Calculations in MACE with MACE-MPA-0 give the change in volume per atom of one candidate at a time. The search covers 13 lanthanum-doped crystals that contain oxygen. The target is 0.818 %, within 0.200 %. The distance to the site's neighbours of every candidate is known from earlier calculations. Here they are.

```
candidate,crystal structure,defect,mean distance to neighbours (Å)
BaSrVSbO6,F-43m,"La-doped, cell of 40 atoms",2.79
Ba3ZrSn2O9,P4/mmm,"La-doped, cell of 30 atoms",2.90
ZrHfO4,Pc,"La-doped, cell of 24 atoms",2.41
BaSnO3,cubic perovskite,"La-doped, cell of 40 atoms",2.83
ZrO2,P4_2/nmc,"La-doped, cell of 24 atoms",2.40
Sr4As2O,I4/mmm,"La-doped, cell of 35 atoms",2.77
CaIn2O4,spinel,"La-doped, cell of 28 atoms",2.30
Sr2HfRuO6,C2/m,"La-doped, cell of 40 atoms",2.82
BaTiO3,Amm2,"La-doped, cell of 30 atoms",2.80
Y3TaO7,Cmcm,"La-doped, cell of 44 atoms",2.56
BaZrO3,I4/mcm,"La-doped, cell of 30 atoms",2.36
CdO,wurtzite,"La-doped, cell of 36 atoms",2.31
Zn2CdO3,P3m1,"La-doped, cell of 24 atoms",2.27
```

For lanthanum-doped crystals that contain oxygen, earlier results help. When the distance to the site's neighbours is larger, the change in volume per atom is mostly smaller. The choice follows this trend. For La-doped Ba3ZrSn2O9, the first candidate, the calculation gives -0.794 %. The value is below the target. Next is La-doped Sr4As2O, with a smaller distance to the site's neighbours of 2.77 Å. It gives -0.246 %. Linear estimate: distance to the site's neighbours near 2.52 Å. Of the remaining crystals, La-doped Y3TaO7 is closest (2.56 Å). The calculation gives 1.006 %. This is within the tolerance. It is the crystal we were looking for.